# Finding the pressure that gives Co3RuSi8 (C2/m) the wanted volume per atom

The aim of this search is the pressure that brings the volume per atom of Co3RuSi8 (C2/m) to 12.3 Å³ within 0.1 Å³. All runs use PBE in GPAW. I can only run calculations at the following settings: 0, 5, 10 and 20 GPa.

At 10 GPa I get 12.8 Å³.
The value so far was too high. Since pressure lowers the volume per atom, I moved to 20 GPa, on the side this points to, and obtained 12.3 Å³.
That is close enough to the target of 12.3 Å³, and the search ends here.